This section searches 8 crystals that contain indium for one with an effective electron mass of 0.427 mₑ within 0.010 mₑ. Each candidate's effective electron mass is calculated in turn with RPBE, using SIESTA 5.4.2. Prior to these calculations, all structures had been relaxed using PBE. Earlier calculations give the following values of band gap for the candidates.

| candidate | structure | band gap (eV) |
|---|---|---|
| ScInCdO4 | R3m | 1.3 |
| In5AsP4 | Imm2 | 0.5 |
| Ga2In3As2P3 | Imm2 | 0.4 |
| GaIn3O6 | R3 | 1.2 |
| AlIn3O6 | R3 | 1.6 |
| InTlSe2 | I4/mcm | 0.9 |
| ScInO3 | C2/m | 2.8 |
| ScIn3O6 | R3 | 2.1 |

Previous results show a tendency, within crystals that contain indium, for a larger band gap to go with a larger effective electron mass. This informs the order in which candidates are examined.

Starting with ScIn3O6 gives an effective electron mass of 0.267 mₑ. The value falls short of the target, so the next candidate should have a larger band gap. ScInO3, at 2.8 eV, gives 0.432 mₑ. That matches the target of 0.427 mₑ to within tolerance, so this crystal is the one sought, found after two runs.